### Sb2TeSe2 (R-3m): minimum direct gap against strain along [0001] under uniaxial stress

Aim: find the strain along [0001] under uniaxial stress at which Sb2TeSe2 (R-3m) has a minimum direct gap of 1.097 eV, within 0.010 eV, using B3LYP+SOC in the unnamed code. The geometries used here were relaxed with HSE06+D3 beforehand. Settings are limited to -2, -1, 0, +1 and +2 %.

The first run, at 0 %, gives 0.991 eV. That is too low, and one run does not show which way to go, so a second run follows at -1 %: 0.921 eV. Since the last step led away from the target, +1 % on the other side is tried next and gives 1.053 eV. A straight line through the two latest runs hits the target at about +1.7 %. At +2 %, the nearest available setting, the result is 1.103 eV. This is within tolerance of the target, so the search ends.